Among 11 crystals that contain selenium, we look for one that reaches a band gap of 1.301 eV, within 0.080 eV, calculating each candidate with WC in FLEUR. PBEsol provides the relaxed crystal structures that these calculations start from.

The known mean atomic mass of all candidates appears in the following table.

```
candidate	structure	mean atomic mass (u)
CdSn2Pb3Te4Se2	Cmmm	136.65
Cd4TeSe2S	P3m1	95.91
ZnSe	P6_222	72.18
CaY4CdSe8	F-43m	81.42
NaMg2AlSe4	I-42m	51.81
ZnSe	rock salt	72.18
HfSiSe	P4/nmm	95.18
Cd3HgTe2SeS	P3m1	113.01
Ca2SeO	P4/mmm	43.78
RuSe2	Pa-3	86.34
FeSe2	Pnnm	71.26
```

Among crystals that contain selenium, a higher mean atomic mass mostly goes with a smaller band gap, as earlier results show. The search uses this to choose its candidates.

A first calculation for RuSe2 yields 0.171 eV. This is too low, so the next candidate has a lower mean atomic mass: NaMg2AlSe4, with 51.81 u. It gives 2.412 eV. A linear estimate from the last two results points to a mean atomic mass near 68.93 u. The closest remaining candidate is FeSe2 (71.26 u), which yields 0.349 eV. The results collected so far and the rule behind the search point to a mean atomic mass between 51.81 u and 71.26 u. The untried candidates do not reach into this window, so the search closes without a find. Of the crystals computed, FeSe2 comes closest, with 0.349 eV.